Problem: which of 14 crystals of two elements has a c-axis phonon-limited resistivity at 300 K of 7 μΩ cm, within 1 μΩ cm? The c-axis phonon-limited resistivity at 300 K is calculated for one candidate at a time with PBEsol in the unnamed plane-wave code.

From earlier calculations we already have the Drude plasma energy for every candidate:

```json
[
  {"candidate": "NbPd3 (I4/mmm)", "Drude plasma energy (eV)": 4.45},
  {"candidate": "HfCd3 (I4/mmm)", "Drude plasma energy (eV)": 4.76},
  {"candidate": "PtRu2 (P-62m)", "Drude plasma energy (eV)": 5.68},
  {"candidate": "NbN (P-62m)", "Drude plasma energy (eV)": 3.14},
  {"candidate": "SnP (I4mm)", "Drude plasma energy (eV)": 7.46},
  {"candidate": "CuPt3 (I4/mmm)", "Drude plasma energy (eV)": 4.94},
  {"candidate": "Ta2Nb3 (R-3m)", "Drude plasma energy (eV)": 7.35},
  {"candidate": "AgAu3 (I4/mmm)", "Drude plasma energy (eV)": 8.24},
  {"candidate": "Li3Al2 (R-3m)", "Drude plasma energy (eV)": 5.32},
  {"candidate": "Al3Ag (P4/mmm)", "Drude plasma energy (eV)": 9.36},
  {"candidate": "LaSi2 (I4_1/amd)", "Drude plasma energy (eV)": 5.29},
  {"candidate": "CaSi2 (CdI2 type)", "Drude plasma energy (eV)": 3.36},
  {"candidate": "Al2Pt (CdI2 type)", "Drude plasma energy (eV)": 6.43},
  {"candidate": "Hf2N (CdI2 type)", "Drude plasma energy (eV)": 4.21}
]
```

For crystals of two elements, a higher Drude plasma energy mostly goes with a lower c-axis phonon-limited resistivity at 300 K, as earlier results show. We use this to choose. A first calculation on NbN returns 17 μΩ cm. To bring the value down, HfCd3 is calculated (Drude plasma energy 4.76 eV, higher): 37 μΩ cm. Against the rule of thumb, the result for HfCd3 moved away from the target, so Drude plasma energy is not all that counts. The search continues. To bring the result down, the search picks a crystal with a higher Drude plasma energy: Al3Ag (9.36 eV). It gives 6 μΩ cm. Since this crystal meets the target, the search is complete after three runs.